Let's find, for GeSn2N4 (Pm), the pressure at which the band gap is 1.85 eV, allowing 0.01 eV either way. The calculations are done with HSE06+D3(BJ) in the unnamed plane-wave code. Before any of these calculations, the crystal structures had been relaxed with PBEsol, which is another method. The runs available to us cover 0, 2, 4 and 6 GPa, and nothing in between.

The first run, at 0 GPa, gives 1.75 eV. Because the first run used an extreme setting and undershot, every remaining candidate lies on the same side. Next up is 2 GPa, and it comes out at 1.81 eV. Drawing a straight line through these two points, the target falls at roughly 3.3 GPa. We go to 4 GPa, the closest setting we can use, and get 1.84 eV. Close enough to 1.85 eV, and the search ends after three runs.